# Setting the minimum direct gap of BaF2 (fluorite) by variation of pressure

The question is at which pressure the minimum direct gap of BaF2 (fluorite) reaches 6.8 eV, within 0.1 eV. Calculations with LDA (VWN) in FLEUR are used to answer it. Structural relaxation was carried out separately, with PBEsol, before the present calculations. The accessible settings are limited to 0, 2.5, 5, 7.5 and 10 GPa, and the answer is therefore confined to these values.

The series began at 0 GPa, with a result of 6.6 eV. Since the first run already sat at the end of the range and fell short of the target, the only settings left to test are on the opposite side. Setting 5 GPa was taken next and gave 7.0 eV. A straight line through the last two runs reaches the target at about 2.5 GPa. The nearest available setting, 2.5 GPa, gave 6.8 eV. The target is thus met within the tolerance, and the search concludes.